### Electron affinity among sheets that contain iodine

Out of 10 sheets that contain iodine, which one has an electron affinity of 4.657 eV (within 0.060 eV)? To find out, we calculated the electron affinity for the candidates one after the other, using LDA in GPAW 26.7.0. The geometries were relaxed first, using PBE+D3(BJ), and then kept fixed for these calculations.

The table below lists the band gap of each candidate, taken from earlier calculations.

| candidate | form | band gap (eV) |
|---|---|---|
| Sb2SeSI2 | 2 layers | 1.3 |
| BiSbSe2I2 | single layer | 1.4 |
| MgZnI4 | single layer | 1.9 |
| YIO | single layer | 3.4 |
| NbIBrO | single layer | 0.7 |
| CdI2 | turned 180°, I over I | 2.4 |
| YBiI6 | single layer | 3.0 |
| CdPbI4 | 2 layers | 2.2 |
| MgI2 | 3 layers | 3.6 |
| SnPb3I8 | single layer | 2.1 |

For sheets that contain iodine, a larger band gap usually goes along with a smaller electron affinity, based on earlier results. This helped us choose the next candidate.

For MgZnI4, our first candidate, we get an electron affinity of 4.487 eV.

This is lower than we want, so we went to BiSbSe2I2, whose band gap of 1.4 eV is smaller. We get 4.498 eV.

The result is too low. Sb2SeSI2, with a band gap of 1.3 eV, is a candidate with a smaller band gap, and it gives 4.646 eV.

That is close enough, so this is the one.